Searching crystals of two elements for a target band gap

Among 8 crystals of two elements, one with a band gap of 1.1 eV (tolerance 0.1 eV) is sought. Each candidate is calculated separately, LDA in the unnamed plane-wave code. From earlier calculations, the shortest interatomic distance of each candidate is known:

```
candidate	structure	shortest distance (Å)
TiO2	rutile	1.928
BeSe	zinc blende	2.200
CdS	wurtzite	2.491
AlRu	CsCl type	2.559
YN	rock salt	2.410
HfO2	fluorite	2.166
BAs	zinc blende	2.049
AlN	zinc blende	1.880
```

The choice of candidates follows a trend seen earlier for crystals of two elements. Those with a larger shortest interatomic distance mostly have a smaller band gap.

BeSe is calculated first and gives 2.4 eV. Above target. Next is CdS, with a larger shortest interatomic distance of 2.491 Å: 1.0 eV. This crystal matches the target within the tolerance, which ends the search after two runs.